# Target density of NiGe (Pnma) and the corresponding biaxial strain in the (001) plane

For NiGe (Pnma), the biaxial strain in the (001) plane that brings the density to 8.129 g/cm³ within 0.010 g/cm³ was sought through calculations with r2SCAN in VASP 6.6.1. No settings other than -1, 0, +1 and +2 % can be used in the calculations.

The calculation at 0 %, the first of the series, gave 8.213 g/cm³. The result up to this point was too high. This, together with the fact that stretching a crystal usually lowers its density, led to +1 % being calculated next, and 8.135 g/cm³ was obtained. With this, the target was reached to within the tolerance after two runs in total.